The uniaxial stress of NbMnNiIr (Pmm2) is to be brought to −0.97 GPa, within 0.20 GPa, by varying the strain along [100] under uniaxial stress. Each run is a MACE-MPA-0 calculation in MACE. Only the settings -1, -0.5, +0.5 and +1 % are available for runs.

Starting at +1 %, the result is 1.75 GPa. +0.5 % is chosen next, because the value is too high and more stretching needs more tensile stress. It gives 0.91 GPa. The last two runs give a linear estimate of about −0.62 %. At −0.5 %, the nearest available setting, the result is −1.00 GPa. The result is close enough to −0.97 GPa, and the search is complete after three runs.